Task: find the share of P replaced by Sb at which GaInP2 (R3m) has a lattice parameter a of 4.4758 Å, within 0.0200 Å. The runs use PET-MAD-S 1.6 in UPET. Runs are possible only at 0, 25, 50, 75 and 100 %.

Start at 25 %. The result is 4.0911 Å. Too low. One point cannot show the direction. We try 75 % and get 4.3666 Å. Draw a straight line through the last two results. It meets the target near 95 %. So the next run is at 100 %, which gives 4.4859 Å. That is close enough. The search took three runs.